### The band gap of crystals that contain germanium and the search for a target value

Among 11 crystals that contain germanium, the aim was to find one with a band gap of 2.43 eV, within 0.10 eV. Each candidate was calculated separately with PBEsol in VASP. Earlier calculations had given the mean nearest-neighbour distance for each candidate, as shown in the following table.

```
candidate	mean nearest-neighbour distance (Å)
Hf3GeO8 (Immm)	1.9742
CoRuSiGe (P2_1)	2.3583
Ta3CoPd2Ge3 (Amm2)	2.4753
Si10GeSn5 (P2)	2.4538
TaGe (Pm)	2.6713
MgBe3Ge4P8 (C2)	2.2215
GeCO4 (I-4)	1.4562
HfSi2Ge3 (P3m1)	2.4433
Ga3Ge2 (P4/mbm)	2.7226
GeSnO4 (P312)	1.7866
MgGeO2 (P3m1)	2.0096
```

Earlier results for crystals that contain germanium showed that those with a larger mean nearest-neighbour distance mostly had a smaller band gap, and this was used to guide the choice of candidates.

I started with Ga3Ge2, which gave 0.00 eV. Since the result was below the target, I moved to a smaller mean nearest-neighbour distance and took MgGeO2 (2.0096 Å). This gave 0.74 eV. This was too low, so a crystal with a smaller mean nearest-neighbour distance was chosen next: GeCO4, whose mean nearest-neighbour distance was 1.4562 Å. It gave 4.58 eV. The last two results, joined by a straight line, pointed to a mean nearest-neighbour distance of about 1.7660 Å. The next candidate was therefore GeSnO4, with 1.7866 Å, and it gave 2.44 eV. The result was within the tolerance, so this crystal was the one looked for.